The surface energy of films with (10-10) faces and the search for a target value

We want to find which of 13 films with (10-10) faces has a surface energy of 1.123 J/m², within 0.100 J/m². We calculate the surface energy for one candidate at a time with r2SCAN in the unnamed code.

Earlier calculations supply the mean nearest-neighbour distance for all candidates, and I list them here.

```
candidate,crystal structure,film,mean nearest-neighbour distance (Å)
InP(10-10),wurtzite,14.2 Å,2.52
SrCa2F6(10-10),P-3m1,10.2 Å,2.28
In6PN5(10-10),P31m,10.9 Å,2.15
Ga2InP3(10-10),P6_3mc,10.2 Å,2.37
Ta2C(10-10),CdI2 type,16.1 Å,2.16
CsIBr2(10-10),R-3m,11.1 Å,2.97
CdO(10-10),wurtzite,6.3 Å,2.10
V2AlC(10-10),P6_3/mmc,7.5 Å,2.15
PtRh(10-10),R-3m,5.5 Å,2.62
Hf2AlN(10-10),P6_3/mmc,13.7 Å,2.38
KBiS2(10-10),R-3m,7.2 Å,2.68
InSn(10-10),NiAs type,4.0 Å,2.99
MgSc2N(10-10),P6_3/mmc,13.9 Å,2.42
```

Earlier results show a trend for films with (10-10) faces. When their mean nearest-neighbour distance is larger, their surface energy is mostly lower, so I let this guide the choice.

We start with Ta2C(10-10), whose surface energy comes out at 3.922 J/m². Since the last value is too high, the next candidate is CsIBr2(10-10), with a larger mean nearest-neighbour distance of 2.97 Å. We obtain 0.112 J/m². We fit a straight line to the last two results and obtain a mean nearest-neighbour distance of about 2.76 Å for the target. The closest remaining candidate, KBiS2(10-10) with 2.68 Å, gives 0.524 J/m². A linear estimate from the last two results points to a mean nearest-neighbour distance of about 2.26 Å. SrCa2F6(10-10) comes closest among those left, with 2.28 Å, and gives 0.821 J/m². The search toward the target of 1.123 J/m² ends without a match. Based on the results and the rule I follow, the mean nearest-neighbour distance should lie between 2.16 Å and 2.28 Å, but none of the candidates I have not yet tried falls there. The closest value belongs to SrCa2F6(10-10): 0.821 J/m².